This search goes through 11 crystals that contain indium for a maximum zone-centre phonon frequency without LO shift of 570 cm⁻¹, within 20 cm⁻¹. PET-MAD-S 1.6 calculations in UPET treat one candidate at a time. Candidates with their known mean atomic mass:

| candidate | structure | mean atomic mass (u) |
|---|---|---|
| Y2In3N5 | Immm | 59.23 |
| InPt7 | Fm-3m | 185.05 |
| GaInSb2 | P3m1 | 107.02 |
| InAu2Pd | P4/mmm | 153.79 |
| InAuSn2 | P-3m1 | 137.30 |
| InBSbP | R3m | 69.59 |
| InAu3Ge4 | P-3m1 | 124.53 |
| GaInAsP | P-4m2 | 72.61 |
| AlIn4As3P2 | I-4m2 | 77.30 |
| LiIn2Cu | F-43m | 75.03 |
| AlGaIn2Sb4 | P3m1 | 101.67 |

For crystals that contain indium, earlier results link a higher mean atomic mass to a lower maximum zone-centre phonon frequency without LO shift in most cases, which helps pick the next candidate. The first candidate is GaInSb2, with a maximum zone-centre phonon frequency without LO shift of 205 cm⁻¹. Since the value is too low, Y2In3N5 is tried next for its lower mean atomic mass of 59.23 u. It gives 578 cm⁻¹. This crystal meets the target of 570 cm⁻¹, and the search ends after two runs.